Sought is a crystal among 12 films that contain indium whose ionisation energy is 5.507 eV (within 0.030 eV). Candidates are calculated one after the other with HSE06@PBE, using GPAW. The calculations were done on structures that had previously been relaxed with r2SCAN. Values of band gap, known for each candidate from previous calculations, are summarised in the following table.

```
candidate         crystal structure    film  band gap (eV)
AlInAs2(11-20)                  R3m   8.4 Å            1.9
Al2InAs3(11-20)                P3m1   4.1 Å            2.5
In3AsP2(010)                   Imm2   6.3 Å            1.0
YGaIn2N4(010)                    Cm   8.9 Å            1.6
KInS2(11-20)                   R-3m   3.9 Å            3.6
InAlN2(11-20)                   R3m   9.9 Å            1.9
MgInBr3(001)                   Pnma   7.6 Å            3.9
AlGaInAs3(11-20)               P3m1   6.2 Å            1.0
InP(11-20)                 wurtzite   6.2 Å            1.9
Ga2InAs3(010)                Cmc2_1   7.1 Å            1.7
AlInAsP(100)                 Pmn2_1   8.2 Å            2.1
GaIn2P3(010)                   Imm2  12.1 Å            1.8
```

Among films that contain indium, a larger band gap has mostly been found together with a higher ionisation energy in earlier results. The choice of the next candidate was guided by this.

Ga2InAs3(010) is calculated first, and its ionisation energy comes out as 5.297 eV.

With the result below the target, AlInAsP(100) is calculated next, as its band gap of 2.1 eV is larger. This yields 5.795 eV.

Too high a value is found, so the search moves to a smaller band gap. For AlInAs2(11-20), with 1.9 eV, 5.513 eV is obtained.

The search is complete at this point. The crystal sought is this one, found after three runs.